## Search for the pressure that gives Ta3VO10 (Pm) the wanted effective hole mass

Here the question is at what pressure the effective hole mass of Ta3VO10 (Pm) comes to 2.136 mₑ within 0.010 mₑ, and it is answered by LDA calculations run in VASP. Runs are restricted to 0, 3, 6 and 9 GPa.

At 0 GPa, the initial value is 2.340 mₑ. The first run was made at one end of the available range, and its result was too high. Only settings on one side of it therefore remain, and the next run uses 3 GPa, which gives 2.208 mₑ.

A linear estimate from the last two points puts the target near 4.6 GPa, so the next run is at 6 GPa, the closest available setting. It yields 2.143 mₑ. The result meets the target of 2.136 mₑ within the tolerance, which ends the search.